Target: a band gap of 4.368 eV for GeO2 (rutile), within 0.040 eV. Setting varied: pressure. Each run is calculated with HSE06@PBE in GPAW. The crystal structures were relaxed beforehand with a different method, LDA. Only the settings 0, 4, 8, 12 and 16 GPa are supported for runs.

The initial run is made at 0 GPa and gives 3.760 eV. Only settings on one side of the first run remain, since that run sat at the end of the range and fell below the target. Running 8 GPa gives 4.194 eV.

A straight line through the last two runs reaches the target at about 11.2 GPa. The nearest available setting is 12 GPa, which gives 4.394 eV. With this result inside the tolerance, the workflow finishes after three runs.

The following table records every run in the sequence in which it was carried out.

```
pressure (GPa)  band gap (eV)
0                       3.760
8                       4.194
12                      4.394
```